Among 8 crystals that contain phosphorus, the aim is to find one whose density is 4.98 g/cm³, within 0.04 g/cm³. Each candidate is calculated in turn with PET-MAD-S 1.6+D3(BJ) using UPET.

Already available for all candidates is the mean atomic mass, listed here:

```
candidate    structure  mean atomic mass (u)
CaGa2P2       P6_3/mmc                 48.29
GaIn2AsP2         Imm2                 72.71
AlIn4Sb2P3         R3m                 82.27
Ba3BPO3       P6_3/mmc                 62.72
Al2GaP3          I-4m2                 36.10
Al2Ga4As3P3         P1                 54.21
Li2Zn2AsP        P-4m2                 41.76
AgBiP2Se6          R-3                 85.26
```

The choice is guided by a trend seen in earlier results for crystals that contain phosphorus: those with a higher mean atomic mass mostly show a higher density. The first candidate is AgBiP2Se6, with a density of 5.54 g/cm³. That is too high, so a crystal with a lower mean atomic mass comes next: Ba3BPO3, whose mean atomic mass is 62.72 u. It gives 4.72 g/cm³. A linear estimate places the target at a mean atomic mass of about 69.87 u. The nearest candidate still available is GaIn2AsP2, with 72.71 u, and its result is 4.96 g/cm³. That matches the target of 4.98 g/cm³, and the search stops with this crystal.